Selecting from crystals of space group P-4 by formation energy

Among 14 crystals of space group P-4, one with a formation energy within 0.100 eV/atom of -0.464 eV/atom is sought. Calculations with PBEsol in VASP are run for one candidate at a time.

Listed below is the volume per atom of the candidates, as found in earlier calculations.

| candidate | volume per atom (Å³) |
|---|---|
| Al2Ga2SbAsP2 | 22.815 |
| Si3SnO8 | 16.352 |
| Ta3VSe10 | 25.296 |
| MgGeSbAs | 27.590 |
| La2Y2ScAl3O12 | 10.941 |
| AlCuSeS | 19.644 |
| ZnSiAsP | 20.008 |
| Ta3VS10 | 22.152 |
| SrCa3Ti2Pb2O12 | 12.638 |
| Ti3SnO8 | 24.335 |
| GaCuSeS | 19.854 |
| ZnHgSiSe2S2 | 22.747 |
| GaBP2O8 | 12.496 |
| Ta3VO10 | 13.632 |

Earlier results for crystals of space group P-4 show that those with a larger volume per atom mostly have a higher formation energy. This guides the choice of candidates.

The search begins with AlCuSeS, which gives -0.714 eV/atom. With the result too low, ZnSiAsP follows, having a larger volume per atom of 20.008 Å³. It gives -0.233 eV/atom. With the result too high, GaCuSeS follows, having a smaller volume per atom of 19.854 Å³. It gives -0.531 eV/atom. This is the crystal that was looked for, so the search ends here.